I looked for a crystal among 15 crystals of space group P-3m1 with an elastic constant C33 of 60.70 GPa, give or take 10.00 GPa. Each candidate was calculated in turn with MACE-MPA-0 in MACE. The table below gives the volume per atom of each candidate, taken from earlier calculations.

```json
[
  {"candidate": "Cs2GaAgCl6", "volume per atom (Å³)": 32.15},
  {"candidate": "Ca2Li2Mg2O5", "volume per atom (Å³)": 10.97},
  {"candidate": "SrCd2P2", "volume per atom (Å³)": 24.35},
  {"candidate": "LuYO3", "volume per atom (Å³)": 13.26},
  {"candidate": "Ni2RuSi6", "volume per atom (Å³)": 14.02},
  {"candidate": "AlAuS2", "volume per atom (Å³)": 17.55},
  {"candidate": "LuSc2N3", "volume per atom (Å³)": 12.15},
  {"candidate": "Ba3ZrHf2O9", "volume per atom (Å³)": 15.05},
  {"candidate": "TaNb2CN2", "volume per atom (Å³)": 11.12},
  {"candidate": "Au2PtSnO4", "volume per atom (Å³)": 15.26},
  {"candidate": "Ti2NbN3", "volume per atom (Å³)": 9.96},
  {"candidate": "Co2Cu", "volume per atom (Å³)": 11.23},
  {"candidate": "Sr3SO2", "volume per atom (Å³)": 20.71},
  {"candidate": "Ta3Nb3C2N4", "volume per atom (Å³)": 11.15},
  {"candidate": "Ba3Nb2PbO9", "volume per atom (Å³)": 16.73}
]
```

For crystals of space group P-3m1, earlier results point to a pattern: a larger volume per atom usually comes with a lower elastic constant C33. That is what I went by here. The search starts at Ca2Li2Mg2O5, whose elastic constant C33 is 232.43 GPa. Since the result is above the target, I picked Sr3SO2, with a larger volume per atom of 20.71 Å³. Its result is 116.40 GPa. Linear estimate: volume per atom of about 25.39 Å³. Nearest candidate left: SrCd2P2 (24.35 Å³), result 85.41 GPa. Too high. I moved to Cs2GaAgCl6, whose volume per atom is larger at 32.15 Å³, and got 34.08 GPa. After four runs, the search ends without a match. Going by the results so far and the rule I used to pick candidates, the crystal I am after should have a volume per atom between 24.35 Å³ and 32.15 Å³, but none of the untried candidates falls in that range. The closest I got was SrCd2P2, at 85.41 GPa.